### Which of the crystals that contain oxygen has the wanted refractive index

We search among 11 crystals that contain oxygen for one with a refractive index of 2.107 within 0.020, computing one candidate after the other with EV93 in VASP. The structures come from a prior relaxation with r2SCAN. The table below lists the band gap for each candidate, taken from earlier calculations.

| candidate | band gap (eV) |
|---|---|
| MgGa2O4 (R3m) | 3.028 |
| La2CdSiO6 (R-3) | 4.024 |
| BaSrCa2Nb2O9 (P-3m1) | 3.388 |
| Ba3SrNb2O9 (P-3m1) | 3.183 |
| ZnSnO3 (R3c) | 1.726 |
| La2ZnSiO6 (R-3) | 4.263 |
| Ca3Ta2O8 (R-3m) | 4.855 |
| Ba2SrCaNb2O9 (P-3m1) | 3.157 |
| Al2CuAgO4 (P-6m2) | 1.133 |
| MgAl2O4 (R3m) | 5.115 |
| AlAgO2 (P3m1) | 1.515 |

We let earlier results guide the choice: for crystals that contain oxygen, the refractive index is mostly lower where the band gap is larger. We start with AlAgO2, which gives 2.291. We need a larger band gap and take MgGa2O4, with 3.028 eV. It returns 1.896. Since the value is too low, we choose ZnSnO3, with a smaller band gap of 1.726 eV, and obtain 2.100. With this the target 2.107 is reached, and this crystal is our answer. The search uses three runs.